The question is which share of Si replaced by Ge brings the Young's modulus of VW2Si6 (C2/m) to 373 GPa, within 4 GPa. Calculations with MACE-MPA-0 in MACE 0.3.16 answer it. The set of possible settings is limited to 33.3, 50, 83.3 and 100 %.

The first run, at 83.3 %, gives 304 GPa.

The value is too low, and one run gives no direction. So the next run is at 33.3 %. It gives 372 GPa. This is close enough to 373 GPa. The search is complete.